Screening crystals of three elements by transverse speed of sound

Among 13 crystals of three elements, one with a transverse speed of sound of 3.641 km/s, within 0.200 km/s, is wanted. The calculations are done with PET-OMat-S in UPET, candidate by candidate.

Earlier calculations give the mean nearest-neighbour distance for every candidate, as shown in the following table.

```json
[
  {"candidate": "ScAl5N6", "structure": "P-4m2", "mean nearest-neighbour distance (Å)": 1.93},
  {"candidate": "Al2CoCu", "structure": "Cmme", "mean nearest-neighbour distance (Å)": 2.51},
  {"candidate": "HfTaSi", "structure": "Pnma", "mean nearest-neighbour distance (Å)": 2.65},
  {"candidate": "TaVIr2", "structure": "P4/mmm", "mean nearest-neighbour distance (Å)": 2.69},
  {"candidate": "ThPt2Ge2", "structure": "P4/nmm", "mean nearest-neighbour distance (Å)": 2.66},
  {"candidate": "Ti3Cu2Mo", "structure": "P-3m1", "mean nearest-neighbour distance (Å)": 2.66},
  {"candidate": "Ga3SbAs2", "structure": "P3m1", "mean nearest-neighbour distance (Å)": 2.52},
  {"candidate": "CdCuSe2", "structure": "R3m", "mean nearest-neighbour distance (Å)": 2.48},
  {"candidate": "GaB3P4", "structure": "P-43m", "mean nearest-neighbour distance (Å)": 2.06},
  {"candidate": "Ru3GaC", "structure": "Pm-3m", "mean nearest-neighbour distance (Å)": 2.18},
  {"candidate": "TbNiSb", "structure": "half-Heusler", "mean nearest-neighbour distance (Å)": 2.76},
  {"candidate": "Co2NiIr", "structure": "P3m1", "mean nearest-neighbour distance (Å)": 2.49},
  {"candidate": "Fe2Co3Pt3", "structure": "P4mm", "mean nearest-neighbour distance (Å)": 2.54}
]
```

In earlier results for crystals of three elements, the mean nearest-neighbour distance and the transverse speed of sound mostly move in opposite directions, so a larger mean nearest-neighbour distance points to a lower transverse speed of sound. This guides the choice.

A first calculation for ThPt2Ge2 gives 1.336 km/s.

Too low. The next choice is Ru3GaC, with a smaller mean nearest-neighbour distance of 2.18 Å, and it yields 3.654 km/s.

With a result this close to 3.641 km/s, this crystal is the answer, found after two runs.